HfTi4CN4 (R3m): finding the right strain along [11-20] under uniaxial stress for a target density

This search looks for the strain along [11-20] under uniaxial stress that brings the density of HfTi4CN4 (R3m) to 7.22 g/cm³ (tolerance 0.01 g/cm³). Calculations use PBE in Quantum ESPRESSO 7.5. The available settings are limited to -2, -1, 0, +1 and +2 %, and the answer must be sought among these.

We started at 0 % and got 7.15 g/cm³. With the value too low and knowing that stretching a crystal usually lowers its density, we step over to -1 %. That run gives 7.19 g/cm³. A straight line through the last two runs hits the target at about -1.7 %. The nearest available setting is -2 %, which gives 7.22 g/cm³. That is within the tolerance, so the search stops here after three runs.